**Searching crystals of four elements for a chosen shear modulus**

Which of 13 crystals of four elements has a shear modulus of 111.73 GPa, within 4.00 GPa? We calculate the shear modulus with r2SCAN+D3(BJ) in the unnamed plane-wave code, one candidate at a time.

From earlier calculations, each candidate has the following formation energy:

```json
[
  {"candidate": "Sr3LiSbO6", "structure": "R-3c", "formation energy (eV/atom)": -2.68},
  {"candidate": "Al4TeSeS2", "structure": "P3m1", "formation energy (eV/atom)": -0.78},
  {"candidate": "BiSb3Se4S2", "structure": "Pm", "formation energy (eV/atom)": -0.34},
  {"candidate": "In6Sb2As3P", "structure": "P31m", "formation energy (eV/atom)": -0.29},
  {"candidate": "Bi3SbSe4S2", "structure": "Pm", "formation energy (eV/atom)": -0.43},
  {"candidate": "CaMgH4O4", "structure": "C2/m", "formation energy (eV/atom)": -1.95},
  {"candidate": "SrZrTeO2", "structure": "P4/mmm", "formation energy (eV/atom)": -2.45},
  {"candidate": "ScGaAu2Se4", "structure": "P-3m1", "formation energy (eV/atom)": -0.75},
  {"candidate": "Ba2TaAlO6", "structure": "Fm-3m", "formation energy (eV/atom)": -3.35},
  {"candidate": "Hg3Sb2S2Cl8", "structure": "C2/m", "formation energy (eV/atom)": -0.85},
  {"candidate": "YScInN3", "structure": "P3m1", "formation energy (eV/atom)": -1.40},
  {"candidate": "WMoSe2S2", "structure": "P-6m2", "formation energy (eV/atom)": -0.83},
  {"candidate": "Sc3Zn2GaO8", "structure": "R-3m", "formation energy (eV/atom)": -2.90}
]
```

Earlier results for crystals of four elements show that those with a higher formation energy mostly have a lower shear modulus. We use this to guide the choice.

We begin the search with SrZrTeO2 and obtain 51.13 GPa. Since the value lies below the target, we move to a lower formation energy and take Ba2TaAlO6, at -3.35 eV/atom. It yields 109.36 GPa. The result lies within the tolerance of the target, which makes this the crystal we seek.